Which biaxial strain in its plane gives GeSn2Se6 (single layer) an ionisation energy of 5.753 eV, within 0.009 eV? Runs with PBEsol in GPAW 26.7.0 with local orbitals settle it. The structures used here are r2SCAN relaxations. The search is limited to -1, -0.5, 0, +0.5 and +1 %, as runs at other settings are not possible.

A run at +1 % yields 5.840 eV. Starting at the extreme setting left a value that is too high. Every remaining setting lies on one side. The next run uses +0.5 % and gives 5.795 eV. A straight line through the two latest runs points to about +0.03 %. The run at 0 %, closest to it, gives 5.748 eV. The result lies within the tolerance, so no further run is needed.